We are looking among 11 crystals of two elements for one with an effective hole mass of 0.28 mₑ, to within 0.03 mₑ. Each candidate is calculated separately with WC in FLEUR MaX-R8.1. Before these calculations, all structures had been relaxed with PBEsol.

The following table collects the band gap of the candidates from earlier calculations.

```
candidate,band gap (eV)
CdS (zinc blende),0.98
MgSe (zinc blende),2.50
BeS (wurtzite),3.46
CdSe (wurtzite),0.52
SiGe (zinc blende),0.48
TiO2 (P4_2/mnm),1.85
B6Sb (R-3m),2.02
NaBr (rock salt),4.08
MgTe (wurtzite),2.38
MgSe (wurtzite),2.50
BP (zinc blende),1.15
```

Earlier results for crystals of two elements show that those with a larger band gap mostly have a larger effective hole mass. We use this to guide the choice among the candidates.

First up is MgTe, with a result of 0.44 mₑ. To bring the value down we choose a smaller band gap: TiO2 has 1.85 eV and gives 3.02 mₑ. The result for TiO2 moved away from the target, against the rule of thumb, so the band gap is not all that counts. We carry on with the search. To bring the value down we choose a smaller band gap: SiGe has 0.48 eV and gives 0.15 mₑ. Fitting a straight line to the last two results gives an estimated band gap of 0.54 eV. CdSe, at 0.52 eV, is the best match left. It yields 0.16 mₑ. That is too low, so next we take a crystal with a larger band gap: CdS, whose band gap is 0.98 eV. It gives 0.27 mₑ. That meets the target of 0.28 mₑ within the tolerance, and the search stops here.